Problem: among 14 crystals that contain indium, find one with a band gap within 0.07 eV of 1.04 eV. Method: LDA, in CP2K 2026.2, calculating one candidate after another. Before these calculations, the structures were relaxed with a different method, r2SCAN.

The mean atomic mass is already known for every candidate, as listed below.

<table>
<tr><th>candidate</th><th>structure</th><th>mean atomic mass (u)</th></tr>
<tr><td>Al2GaInTe3Se</td><td>Immm</td><td>87.53</td></tr>
<tr><td>GaIn5N6</td><td>P3m1</td><td>60.66</td></tr>
<tr><td>ScIn2Cu3O6</td><td>C2/m</td><td>46.77</td></tr>
<tr><td>In6Br5Cl</td><td>C2/m</td><td>93.66</td></tr>
<tr><td>In5As2P3</td><td>Cm</td><td>81.69</td></tr>
<tr><td>InBO3</td><td>R-3c</td><td>34.73</td></tr>
<tr><td>Al4GaInAs6</td><td>C222</td><td>61.83</td></tr>
<tr><td>ScAl2InN4</td><td>P3m1</td><td>33.72</td></tr>
<tr><td>Al5InP6</td><td>P3m1</td><td>36.30</td></tr>
<tr><td>InAg4Bi</td><td>P-6m2</td><td>125.88</td></tr>
<tr><td>AlIn4As4P</td><td>Cm</td><td>81.69</td></tr>
<tr><td>ScInN2</td><td>Cm</td><td>46.95</td></tr>
<tr><td>Al3Ga3In2N8</td><td>Pm</td><td>39.49</td></tr>
<tr><td>ScIn5N6</td><td>P3m1</td><td>58.59</td></tr>
</table>

For crystals that contain indium, earlier results suggest that the band gap tends to be smaller when the mean atomic mass is higher. We let this guide the search.

Our first choice is GaIn5N6, which gives 0.00 eV.

This is too low, so we turn to a crystal with a lower mean atomic mass: ScAl2InN4, with 33.72 u. It gives 1.76 eV.

The linear estimate from the last two results is a mean atomic mass of about 44.74 u. We take ScIn2Cu3O6, whose mean atomic mass of 46.77 u is nearest, and obtain 1.02 eV.

We have found the crystal we were looking for, which ends the search.